# Finding the pressure that gives CrB2 (P6/mmm) a chosen maximum atomic spin moment

The aim is a maximum atomic spin moment of 1.638 μB for CrB2 (P6/mmm), within 0.020 μB, and the setting to vary is the pressure. Each run is an RPBE calculation in PySCF 2.15.1. These values rest on structures that had already been relaxed, using PBE rather than the present method. The runs I have available cover 0, 4, 8 and 16 GPa and nothing in between.

Starting at 0 GPa, I find 1.723 μB. My first run used a setting at one end of the range, and the value came out too high. That leaves settings on one side only, so I try 4 GPa next, which gives 1.626 μB.

This is near enough to 1.638 μB, and the search is finished. An interpolation between the runs puts the exact value of 1.638 μB at about 3.51 GPa.